# Search for the biaxial strain in the (100) plane that gives Hf2CN (P4/mmm) a target Fermi velocity

At which biaxial strain in the (100) plane does Hf2CN (P4/mmm) have a Fermi velocity of 8.565 ×10⁵ m/s? A deviation of up to 0.020 ×10⁵ m/s is accepted. The search uses PBE calculations run in VASP 6.6.1. Only the settings 0, +1, +2 and +3 % are available for runs.

Run 1: 0 %. Result: 8.964 ×10⁵ m/s. Run 1 used the outermost setting. The value was above the target. Settings past this end do not exist. The search therefore continues inward with +1 %. This run gives 8.863 ×10⁵ m/s. The direction was right. The step was too short. A run at +3 % follows and gives 8.578 ×10⁵ m/s. This matches the target of 8.565 ×10⁵ m/s closely enough. The search ends.